The task is to find, among 12 crystals that contain nitrogen, a crystal whose minimum direct gap is 1.17 eV, allowing a deviation of 0.20 eV. We calculate the candidates one after another with LDA in CP2K 2026.2. The table below gives the mean atomic mass of each candidate, which is known in advance.

| candidate | mean atomic mass (u) |
|---|---|
| Ge2N2O (Cmc2_1) | 37.9 |
| GaB2PN2 (P3m1) | 25.1 |
| GaBN2 (R3m) | 27.1 |
| InAlN2 (Pmn2_1) | 42.5 |
| Si2N2O (Cmc2_1) | 20.0 |
| P3N5 (Imm2) | 20.4 |
| AlIn3N4 (P3m1) | 53.4 |
| B5P3N2 (R3m) | 17.5 |
| AlIn3N4 (Pm) | 53.4 |
| AlGa2P2N (I-4m2) | 40.4 |
| Al3NO3 (R-3m) | 20.4 |
| Sc3GaN4 (P-6m2) | 32.6 |

To choose among the candidates, we can draw on earlier results for crystals that contain nitrogen. In these, crystals with a higher mean atomic mass mostly have a smaller minimum direct gap.

The first candidate is GaBN2, with a calculated minimum direct gap of 3.50 eV. This is too high, so we next choose a crystal with a higher mean atomic mass: InAlN2, whose mean atomic mass is 42.5 u. It gives 1.19 eV. This crystal therefore meets the target of 1.17 eV, and the search is complete. It took two runs.